## InCu2Ag (F-43m): pressure required for a target volume per atom

Calculations with r2SCAN+SOC in the unnamed code serve to find the pressure at which the volume per atom of InCu2Ag (F-43m) equals 14.74 Å³ within 0.04 Å³. Runs could be performed at 0, 2, 4, 6 and 8 GPa and at no other settings.

Starting at 2 GPa, the result is 15.18 Å³.
Since pressure lowers the volume per atom and the present value is too high, 4 GPa is the natural next setting. It yields 14.95 Å³.
Drawn through the last two runs, a straight line meets the target at about 5.8 GPa. The next run is at 6 GPa, the nearest setting, and gives 14.74 Å³.
With this value inside the tolerance, no further runs are needed.